### Searching crystals that contain titanium for a chosen density

Which of 11 crystals that contain titanium has a density of 4.63 g/cm³, within 0.20 g/cm³? To answer this, we calculate the density with PBE in VASP, one candidate at a time.

The table below gives the known mean atomic mass of each candidate.

```
candidate	structure	mean atomic mass (u)
TiFeCoCu	P4mm	56.55
ZrTi2VO8	Cmm2	30.49
TiSiO4	R-3m	23.32
Hf3TiSi2Ge2	Fmmm	98.10
Ti2Cr2MoN5	R3m	36.57
YScTi2O6	P-3m1	32.56
Mg2TiSnO6	R3	31.12
TiV	R-3m	49.40
TiTaNbAl9	Fmm2	47.05
LuTiSeO6	P312	44.20
Ti3CO8	P3m1	23.63
```

For crystals that contain titanium, a higher mean atomic mass has mostly gone together with a higher density in earlier results. We use this to decide which candidate to try. First we calculate TiSiO4 and obtain 1.88 g/cm³. That is too low, so the next candidate should have a higher mean atomic mass: TiV, at 49.40 u. It gives 5.30 g/cm³. A straight line through the last two results puts the target at a mean atomic mass of about 44.29 u. Of the remaining candidates, LuTiSeO6 comes nearest, with 44.20 u, and gives 6.17 g/cm³. Contrary to the rule of thumb, LuTiSeO6 takes us further from the target. This shows that the mean atomic mass is not the only thing that matters, and we go on. To lower the result, the next crystal has a lower mean atomic mass: ZrTi2VO8, 30.49 u, giving 4.54 g/cm³. This matches the target within the tolerance, so this crystal is the one we were looking for.